**ScInO3 (P3m1) and the biaxial strain in the (11-20) plane needed for a target minimum direct gap**

This search asks which biaxial strain in the (11-20) plane gives ScInO3 (P3m1) a minimum direct gap of 2.871 eV, to within 0.010 eV. Each step is an r2SCAN calculation in GPAW 26.7.0. We can compute the crystal only at -2.4, -1.2, 0, +1.2 and +2.4 %.

The first run, at -1.2 %, gives 2.825 eV. We are below the target but cannot yet tell which way to move, so the next run uses +1.2 % and returns 2.693 eV.

A linear estimate places the target around -2.0 %. We take the nearest setting, -2.4 %, and obtain 2.869 eV. The value falls inside the tolerance around the target, which ends the search after three runs.